Among 9 crystals of space group Cmmm, we want one whose density is 6.0 g/cm³, within 0.2 g/cm³. The density is calculated for each candidate in turn, with MACE-MPA-0 in MACE. Each candidate's mean atomic mass is known beforehand and is listed here.

| candidate | mean atomic mass (u) |
|---|---|
| CrIn2TeO8 | 44.77 |
| Ca3ZrSn2O9 | 39.52 |
| ScAlGa2N4 | 33.43 |
| Hf2TiN | 104.71 |
| FeCo2Ni | 58.10 |
| MnGeO4 | 31.93 |
| SrSeS | 66.22 |
| CeNi4Pb | 97.02 |
| Hf3WO8 | 70.61 |

Among crystals of space group Cmmm, those with a higher mean atomic mass mostly have a higher density as well, judging by earlier results. That shapes which candidate we try.

We start with ScAlGa2N4. Its density is 5.6 g/cm³. Since the value is too low, we try Ca3ZrSn2O9, which has a higher mean atomic mass of 39.52 u. Result: 4.7 g/cm³. Ca3ZrSn2O9 moved us further from the target, contrary to the rule of thumb. So mean atomic mass alone does not decide it, and we continue. We fell short, so the next pick has a higher mean atomic mass. That is FeCo2Ni, with 58.10 u, giving 8.6 g/cm³. A straight line through the last two results puts the target at a mean atomic mass of about 45.71 u. Of the crystals left, CrIn2TeO8 comes nearest, at 44.77 u, and it gives 6.1 g/cm³. This is the crystal we were looking for, so the search stops after four runs.